We want a crystal with an ionisation energy of 5.843 eV, give or take 0.100 eV, from a set of 15 films with (110) faces. Each candidate gets its own PBEsol calculation in the unnamed code. From earlier calculations, we already know the band gap of every candidate. The table lists them.

```
candidate        crystal structure                    film  band gap (eV)
SrCaTe2(110)                P4/mmm                  16.2 Å           1.59
MgZn2CuO4(110)                   –  8 Å, Mg at the surface           0.53
AlAs(110)              zinc blende                  18.1 Å           0.85
NiMoO4(110)                   Cmcm                   4.7 Å           0.16
CdSiP2(110)                  I-42d                  18.0 Å           1.06
ScAlN2(110)                 P4/mmm                   8.6 Å           1.28
Cs2PtBr4F2(110)                  –   8 Å, F at the surface           1.66
YPO4(110)                 I4_1/amd                   7.3 Å           4.74
CdF2(110)                 fluorite                   9.5 Å           2.81
BeTe(110)              zinc blende                  13.9 Å           1.41
SrF2(110)                 fluorite                   4.1 Å           5.95
SnPbSe2(110)                     –  9 Å, Sn at the surface           0.86
PbSe(110)                rock salt                  17.5 Å           0.63
ZnBeTe2(110)                 I-42d                  10.3 Å           1.66
CsCl(110)                CsCl type                   8.6 Å           4.39
```

The choice is guided by earlier results for films with (110) faces. There, crystals with a larger band gap mostly had a higher ionisation energy.

The search opens with SnPbSe2(110), whose ionisation energy is 4.947 eV. That is below the target. A crystal with a larger band gap should help, so CdF2(110) (2.81 eV) is next, giving 7.327 eV. The linear estimate is a band gap of about 1.59 eV. SrCaTe2(110), whose band gap is 1.59 eV, comes nearest and gives 4.518 eV. Since the result is too low, we turn to Cs2PtBr4F2(110), which has a larger band gap (1.66 eV). It gives 5.811 eV. That fits the target of 5.843 eV. The crystal is found after four runs.